# The minimum direct gap of crystals that contain magnesium: selecting a candidate with a desired value

To find a crystal with a minimum direct gap of 3.418 eV, within 0.100 eV, among 13 crystals that contain magnesium, the candidates are calculated successively with HSEsol in VASP. The structures used here are those obtained from a previous relaxation with PBEsol. Each candidate is listed below with its mean atomic mass, which does not need to be calculated.

```
candidate     structure  mean atomic mass (u)
MgCd2SeS2          P3m1                    65
Mg6TeSeS4          P3m1                    40
Mg4ZrN4           P-43m                    27
Mg4TeSe3             Cm                    58
MgHgTeSe           Pmm2                   108
Mg2CrSO8           Amm2                    22
MgZnO2             P3m1                    30
Mg2HfTiO6        P4/mmm                    37
Mg4TiN4           P-43m                    22
MgHgTeSe            R3m                   108
MgZnCd2O4          P3m1                    47
Mg2Ge      antifluorite                    40
BaMg2As2          P-3m1                    67
```

In earlier results for crystals that contain magnesium, the mean atomic mass and the minimum direct gap mostly move in opposite directions, those with a higher mean atomic mass having a smaller minimum direct gap. This serves as a guide to the choice.

Mg4TeSe3 is calculated first and gives 2.836 eV. Being too low, this value points to a crystal with a lower mean atomic mass. Mg6TeSeS4, with 40 u, is calculated next and gives 1.962 eV. For Mg6TeSeS4, the value departs from the target rather than approaching it. This shows that the mean atomic mass is not all that matters, and further candidates are considered. Since the value falls short of the target, the next candidate should have a lower mean atomic mass. The choice falls on Mg2CrSO8 (22 u), which gives 3.809 eV. A straight line through the last two results places the target at a mean atomic mass of about 26 u. Of the remaining candidates, Mg4ZrN4 comes closest, with 27 u, and gives 4.011 eV. Against the expected tendency, Mg4ZrN4 lies further from the target than before. The mean atomic mass evidently does not determine the outcome on its own, and the search proceeds. Being too high, this value points to a crystal with a higher mean atomic mass. Mg2HfTiO6, with 37 u, is calculated next and gives 2.528 eV. On a linear estimate, the target should be met at a mean atomic mass near 31 u. MgZnO2, with a mean atomic mass of 30 u, is the nearest of the remaining crystals and gives 3.402 eV. The calculation for MgZnO2 gives 3.402 eV, which meets the target after six runs.